I looked for the strain along [010] under uniaxial stress at which Y2TaNbO8 (C2) has a transverse strain of 0.3 %, allowing 0.1 % either way, and used PW91 in SIESTA 5.4.2 for every run. Runs can be done at -3, -1.5, +1.5 and +3 % and at no other setting.

My first run was at +3 %. It gave −0.6 %. At this point the result was too low. It is known that a crystal that is stretched in one direction usually shrinks across it, and that told me which side to search on. The next setting was −1.5 %, with a result of 0.3 %. Since this lies within the tolerance, no further runs were needed. The search took two runs in total.